## Ti3Al3RhRu5 (P4mm): strain along [100] under uniaxial stress needed for a chosen volume per atom

Target: a volume per atom of 14.418 Å³ for Ti3Al3RhRu5 (P4mm), within 0.010 Å³, to be reached by adjusting the strain along [100] under uniaxial stress. Runs use PET-OMat-S in UPET. We can run at 0, +1.5, +3 and +4.5 %, nothing in between.

Run one is at 0 % and gives 14.133 Å³. Next run: +1.5 %, chosen because the value is too low and stretching a crystal usually gives it more volume. It gives 14.231 Å³. A straight line through the last two runs reaches the target at about +4.4 %. The nearest available setting is +4.5 %, which gives 14.416 Å³. Close enough to 14.418 Å³, and the search stops here.